## A screen of crystals that contain lutetium for a chosen minimum direct gap

Among 13 crystals that contain lutetium, the workflow searches for one with a minimum direct gap of 2.5 eV within 0.1 eV. The minimum direct gap is obtained from LDA calculations in GPAW, one candidate at a time. The crystal structures used here were relaxed beforehand with PBEsol.

Each candidate's mean atomic mass is already known. The table below lists these values.

| candidate | structure | mean atomic mass (u) |
|---|---|---|
| LuVO4 | I4_1/amd | 48.32 |
| CsLuSn2O6 | I-42m | 64.13 |
| LuAlGa2O6 | Cm | 43.74 |
| Lu2Ti2O7 | Fd-3m | 50.70 |
| LuNiP | half-Heusler | 88.21 |
| LuBO3 | R-3c | 46.76 |
| RbLuS2 | R-3m | 81.14 |
| Lu2Si2O7 | C2/m | 47.10 |
| LuSc2AlO6 | P-6m2 | 38.79 |
| LuGaO3 | R3c | 58.54 |
| LuBi2BrO4 | P4/mmm | 92.10 |
| NaLuHf2O6 | Pmm2 | 65.09 |
| LaLuAl2O6 | P-3m1 | 46.38 |

In earlier results for crystals that contain lutetium, the minimum direct gap mostly falls as the mean atomic mass rises, so that a higher mean atomic mass goes with a smaller minimum direct gap. The candidates are chosen accordingly.

The first candidate is CsLuSn2O6, with a calculated minimum direct gap of 0.8 eV. To bring the value up, the next candidate should have a lower mean atomic mass. The choice is LuSc2AlO6, at 38.79 u, which gives 3.5 eV. The last two results, joined by a straight line, meet the target at a mean atomic mass of about 48.18 u. Of the remaining crystals, LuVO4 (48.32 u) is closest. It gives 2.8 eV. From the last two points, a straight line predicts a mean atomic mass of roughly 52.40 u. The nearest remaining crystal is Lu2Ti2O7, with 50.70 u. It yields 2.6 eV. This crystal is the one that was looked for, so the search ends here.